## Matching a wanted maximum zone-centre phonon frequency without LO shift within crystals of three elements

This part records a search among 9 crystals of three elements for a maximum zone-centre phonon frequency without LO shift of 214.74 cm⁻¹, within 20.00 cm⁻¹. Each candidate was calculated on its own with r2SCAN in VASP 6.6.1.

Earlier calculations give the volume per atom for all candidates. I list them below.

```
candidate,structure,volume per atom (Å³)
CdSnSe2,P4/mmm,24.935
LuNi2Si2,I4/mmm,14.287
Ga3Sb2As,Imm2,26.746
AlInPt,half-Heusler,19.655
InBN2,R3m,10.591
Ga2AsP,R3m,21.474
GaIn2Sb3,P3m1,33.171
YSc5N6,P4/mmm,12.063
AlIn2Sb3,Imm2,33.155
```

The choice of candidates follows earlier results for crystals of three elements: there, those whose volume per atom is larger mostly have a maximum zone-centre phonon frequency without LO shift that is lower. I started with InBN2, whose maximum zone-centre phonon frequency without LO shift came out as 1162.45 cm⁻¹. Too high. I picked GaIn2Sb3 next, with a larger volume per atom of 33.171 Å³, and obtained 214.20 cm⁻¹. The value is close enough to 214.74 cm⁻¹, so this crystal is the one I wanted, found after two runs.